**Crystals that contain boron: selection of a candidate by Grüneisen parameter**

The question addressed is which of 8 crystals that contain boron reaches a Grüneisen parameter of 0.83, within 0.02. The Grüneisen parameter is obtained candidate by candidate from PBEsol calculations in VASP 6.6.1. For each candidate, the formation energy is available from earlier calculations. The values are as follows.

```
candidate  structure  formation energy (eV/atom)
MgNi3B         Pm-3m                      −0.270
ZrHf2B6         R-3m                      −1.091
GaBSb2         P-4m2                       0.274
ZrTi2B6         R-3m                      −1.067
Ga2BSbAs2      I-4m2                       0.085
ScB2C2        P4/mbm                      −0.424
Ga3BAs4        P-43m                      −0.135
Ti2TaB6         R-3m                      −1.023
```

Among crystals that contain boron, a higher formation energy has in earlier results mostly gone with a smaller Grüneisen parameter, and the selection is guided accordingly. For Ga2BSbAs2, the first candidate, the Grüneisen parameter comes out as 0.59. This is too low, so a crystal with a lower formation energy is taken next. The choice is MgNi3B, with a formation energy of −0.270 eV/atom, and it gives 1.50. Drawing a straight line through the two most recent results, one expects the target at a formation energy of roughly −0.009 eV/atom. Among those left, Ga3BAs4 (−0.135 eV/atom) is nearest, and its result is 0.82. The search among the crystals is therefore complete, with this crystal meeting the target of 0.83.